This search concerns HfTiVO6 (P3m1). We want the pressure at which its mean nearest-neighbour distance is 2.0000 Å, within 0.0010 Å. All runs use LDA in VASP. You can run the calculation at 0, 5, 10 and 15 GPa, but at no other setting.

We start at 0 GPa. The result is 2.0205 Å. So far the result is too high. We use a known fact here: pressure usually brings the atoms closer together. This points to 10 GPa, which gives 2.0002 Å. This is within the tolerance, so the search ends.